Which value of the share of Na replaced by Li gives Na2CO3 (C2/m) the required lattice parameter c

In this exercise we ask at which share of Na replaced by Li the lattice parameter c of Na2CO3 (C2/m) reaches 5.970 Å, within 0.004 Å. We answer it with PBEsol calculations in the unnamed code. Only the settings 0, 25, 50 and 100 % are open to us, so we work with these.

Our first try is at 100 %, and it comes out at 5.322 Å. We began at one end of the range and got a value below the target. The search can only continue in one direction now. Trying 50 % gives 5.957 Å. Still short of the target after a step in the right direction. We try 25 %, further on, and get 5.968 Å. That meets the target: at 25 %, the value is 5.968 Å, which is close enough to 5.970 Å. The search took three runs.

The table below lists every run described above, in the order in which it was made.

```
share replaced (%)  c (Å)
100                 5.322
50                  5.957
25                  5.968
```